### Picking one of the crystals of space group Cm by its maximum zone-centre phonon frequency without LO shift

Which of 13 crystals of space group Cm has a maximum zone-centre phonon frequency without LO shift of 242.2 cm⁻¹, give or take 30.0 cm⁻¹? To answer this, we calculate the maximum zone-centre phonon frequency without LO shift of one candidate after another, using MACE-MPA-0 in MACE.

Earlier calculations already give the bulk modulus for each candidate, as listed in the following table.

\begin{tabular}{lr}
\hline
candidate & bulk modulus (GPa) \\
\hline
Hf3Nb3C5 & 239.66 \\
La4S5O & 59.18 \\
TaCrWAsP2 & 184.33 \\
Y3Sc2AlN6 & 173.61 \\
AlGa2In3As6 & 56.85 \\
ScBAs2 & 63.39 \\
GeSnPb3 & 29.99 \\
VMoGe3As & 128.15 \\
MnZn5Te4Se2 & 47.45 \\
LiZrTiBiO6 & 49.70 \\
MnCd5Te4Se2 & 37.36 \\
ZnHg3Se2S2 & 46.86 \\
Sn5Sb & 47.01 \\
\hline
\end{tabular}

Among crystals of space group Cm, earlier results show that the maximum zone-centre phonon frequency without LO shift is mostly higher when the bulk modulus is higher, which gives us a sensible order in which to test the candidates.

As a first candidate we take Hf3Nb3C5, which gives 644.7 cm⁻¹.

Because the value is above the target, we look for a lower bulk modulus and take VMoGe3As (128.15 GPa). Its result is 226.7 cm⁻¹.

This is the crystal we wanted, found after two runs.